The question here is which strain along [001] under uniaxial stress gives K2MgHfO4 (C2/m) a density of 5.205 g/cm³, to within 0.006 g/cm³. Calculations with PET-OMat-S, run in UPET 0.3.1, are used to answer it. Within this protocol, a run can be made at each of -2, -1, 0, +1 and +2 %, and at no setting outside this list.

Run 1 is made at 0 %. It gives 5.142 g/cm³. The present result is too low, and stretching a crystal usually lowers its density. This points to −1 % as the next setting. There the value comes out at 5.170 g/cm³. A linear estimate from the last two points puts the target near −2.3 %, so the run is made at −2 %, the closest setting available, and gives 5.201 g/cm³. The result lies close enough to the target of 5.205 g/cm³, and the search stops after three runs.